**Crystals of three elements and their elastic constants C44: finding the one we needed**

The search ran over 11 crystals of three elements, looking for an elastic constant C44 of 71 GPa within 4 GPa. Candidates were calculated one after another with PET-OMat-S in UPET 0.3.1.

Here is the mean nearest-neighbour distance for each candidate, as known from earlier calculations.

| candidate | mean nearest-neighbour distance (Å) |
|---|---|
| BaZn2Ga2 (P4/nmm) | 2.833 |
| MnFeP (P4/nmm) | 2.250 |
| Hf3Fe8W (P3m1) | 2.536 |
| CoRhRu2 (P-6m2) | 2.575 |
| Fe2CoGe (F-43m) | 2.475 |
| Nb2Cu3Ag (R-3m) | 2.644 |
| Al2PtIr (P4/mmm) | 2.638 |
| YPtSn (half-Heusler) | 2.883 |
| MgZn2Ni (P4/mmm) | 2.604 |
| W3MoO12 (P4/mmm) | 1.920 |
| GaInN2 (P4/mmm) | 2.259 |

Among crystals of three elements, earlier results showed a larger mean nearest-neighbour distance mostly going with a lower elastic constant C44, and that guided which candidate we picked. We picked YPtSn to start with, and it came out at 10 GPa. That was too low, so the next crystal had a smaller mean nearest-neighbour distance. It was Fe2CoGe, with 2.475 Å, and it gave 122 GPa. A straight line through the last two results put the target at a mean nearest-neighbour distance of about 2.661 Å. Of the crystals left, Nb2Cu3Ag came nearest, with 2.644 Å, and it gave 61 GPa. Joining the last two results with a straight line, we put the target at a mean nearest-neighbour distance of roughly 2.616 Å. We took MgZn2Ni, the closest one left at 2.604 Å, and got 72 GPa. That result met the target, and we were done after four runs.